## Matching a target Fermi velocity within a set of crystals that contain indium

Sought: which of 10 crystals that contain indium has a Fermi velocity of 9.92 ×10⁵ m/s, within 0.30 ×10⁵ m/s. The Fermi velocity is calculated with revTPSS in VASP 6.6.1, one candidate at a time. A separate PBE relaxation preceded these calculations. The mean atomic mass of each candidate is already known and is listed below.

| candidate | mean atomic mass (u) |
|---|---|
| In2CO (R-3m) | 64.41 |
| AlInBi2 (Pmmm) | 139.94 |
| VInSnC (P3m1) | 74.12 |
| NaInO (P4/mmm) | 51.27 |
| InTlSeS (P4/mmm) | 107.56 |
| Zn3In (Pmm2) | 77.74 |
| InCoCu2 (P4/mmm) | 75.21 |
| InAlSb2 (Pmm2) | 96.33 |
| InFe2Co (P4/mmm) | 71.36 |
| InBBiP (Pmm2) | 91.40 |

Previous results for crystals that contain indium indicate that a higher mean atomic mass mostly comes with a higher Fermi velocity. Candidates were chosen with this in mind.

A first calculation, for InAlSb2, gives 9.59 ×10⁵ m/s. The value lies below the target. A higher mean atomic mass is therefore sought, and InTlSeS, at 107.56 u, gives 7.30 ×10⁵ m/s. The result for InTlSeS moved away from the target, against the rule of thumb. So the mean atomic mass is not all that counts. The search continues. Since the last value falls short of the target, a candidate with a higher mean atomic mass is chosen. AlInBi2 (139.94 u) gives 9.77 ×10⁵ m/s. This crystal meets the target. The search was completed in three runs.